# Tuning the lattice parameter b of In2Cd3SiO8 (Cm) by share of Cd replaced by Mg

Goal: the share of Cd replaced by Mg at which the lattice parameter b of In2Cd3SiO8 (Cm) reaches 3.3387 Å, within 0.0020 Å. Calculations use PBE in VASP. The available settings are 0, 33.3, 66.7 and 100 %. No others can be run.

The first run is at 100 %. It gives 3.3145 Å. Run one was at an extreme setting. The value was below the target. Only one direction is left to search. 66.7 % was tried next. Result: 3.3305 Å. Not far enough yet. Going on to 33.3 % gives 3.3377 Å. This lies within the tolerance. The search ends.

Here are the runs, in the order in which they were done.

```
share replaced (%)   b (Å)
100                 3.3145
66.7                3.3305
33.3                3.3377
```